## A worked search: the shear modulus of crystals that contain nitrogen

Which of 8 crystals that contain nitrogen had a shear modulus of 110.4 GPa, within 4.0 GPa? To find out, we calculated the shear modulus of one candidate at a time, using PET-OMAD-S in UPET. Earlier calculations had given us the formation energy for each candidate. The table below lists them.

```
candidate,formation energy (eV/atom)
Sc7GaN8 (Cmmm),-1.8417
MgMoN2 (P3m1),-0.6649
Zr2TiN3 (I4/mmm),-1.9170
GaInAsN (I2_12_12_1),-0.1303
Al2Ga4P3N3 (P3m1),-0.4787
SiGe5N8 (R-3m),-0.3229
InBPN (R3m),-0.2240
Hf4Ta2CN5 (P-3m1),-1.5356
```

We used a trend seen in earlier results for crystals that contain nitrogen: those with a higher formation energy mostly had a lower shear modulus. This guided which candidate we picked.

Our first calculation was for InBPN, which gave 64.5 GPa. This was too low, so next we chose a crystal with a lower formation energy: MgMoN2, whose formation energy is -0.6649 eV/atom. It gave 112.5 GPa. That was close enough, and we had found the crystal we were after.